Question: at which biaxial strain in the (0001) plane does Li3Al2 (R-3m) reach a mean nearest-neighbour distance of 2.778 Å, to within 0.002 Å? The answer comes from PBE calculations run in SIESTA. The available runs cover 0, +1, +2 and +3 %, and nothing in between or beyond.

Starting at 0 %, we get 2.737 Å. The value so far is too low. Since stretching a crystal usually moves its atoms apart, the next setting to try is +2 %, which gives 2.777 Å. This lands within the tolerance around the target of 2.778 Å, so no further runs are needed.